At which share of Hf replaced by Zr does the transverse speed of sound of HfN (rock salt) reach 4.27 km/s? A deviation of 0.06 km/s is allowed. The runs use PBEsol in VASP 6.6.1. The settings at which a calculation may be performed are restricted to 0, 25, 50, 75 and 100 %.

The search begins at 100 %. There the value is 4.64 km/s.
The first value was too high. It came from a setting at the end of the range. Every other setting lies on the same side. We try 75 % and get 4.23 km/s.
This result is within the tolerance. In total the search used two runs.